Which of 12 crystals that contain lanthanum has a longitudinal speed of sound of 5.09 km/s, within 0.20 km/s? The longitudinal speed of sound is calculated for one candidate at a time, with PBEsol in the unnamed plane-wave code. Known mean nearest-neighbour distances from earlier calculations, listed by candidate:

| candidate | structure | mean nearest-neighbour distance (Å) |
|---|---|---|
| CaLa2Se4 | I-42d | 2.984 |
| LaPtBi | half-Heusler | 2.973 |
| La3YN | Pm-3m | 2.781 |
| KLaZrO4 | P4/nmm | 2.162 |
| LaNdS2 | P4/mmm | 2.873 |
| La3YO6 | Pm | 2.330 |
| La3ScN | Pm-3m | 2.754 |
| LaNbO4 | P2/c | 1.994 |
| LaAl2SbO6 | P4/mmm | 2.023 |
| LaYAl2O6 | P4/mmm | 2.013 |
| LaC2 | I4/mmm | 1.735 |
| La2CuAu | P4/mmm | 3.140 |

For crystals that contain lanthanum, earlier results link mean nearest-neighbour distance and longitudinal speed of sound. A larger mean nearest-neighbour distance mostly means a lower longitudinal speed of sound. The next candidate is chosen on that basis.

Candidate 1 is CaLa2Se4. The calculated longitudinal speed of sound is 4.31 km/s.

The result is below the target. La3ScN has a smaller mean nearest-neighbour distance (2.754 Å) and is tried next. It gives 4.22 km/s.

The rule of thumb fails for La3ScN. Other factors besides the mean nearest-neighbour distance matter. The search continues. Since the result falls short, La3YO6 is chosen for its smaller mean nearest-neighbour distance of 2.330 Å. Result: 5.18 km/s.

The target was 5.09 km/s. This crystal meets it. No further candidates are needed.